## Setting the mean nearest-neighbour distance of Li3VO4 (Pmn2_1) by varying the pressure

We search for the pressure that sets the mean nearest-neighbour distance of Li3VO4 (Pmn2_1) to 1.788 Å within 0.002 Å. Each run uses PET-MAD-S 1.6 in UPET. Calculations are available only at 0, 3, 6 and 12 GPa.

Our first run uses 0 GPa and returns 1.801 Å. The current result is too high. It is known that pressure usually brings the atoms closer together. This points to 3 GPa, which yields 1.789 Å. The target, 1.788 Å, is thus met within the tolerance. In total the search took two runs.